We asked at which strain along [010] under uniaxial stress the density of VPt (Pmma) reaches 14.476 g/cm³, to within 0.010 g/cm³, and answered this with r2SCAN calculations in VASP 6.6.1. Runs could be performed only at -1.6, -0.8, 0, +0.8 and +1.6 %.

We started at −1.6 %, which gives 14.670 g/cm³. Our value is too high. We know that stretching a crystal usually lowers its density, so the next setting to try is −0.8 %, and it yields 14.604 g/cm³.

A straight line through the last two runs reaches the target at about +0.75 %. The nearest available setting is +0.8 %, which gives 14.471 g/cm³. The result falls within the tolerance, which completes the search after three runs.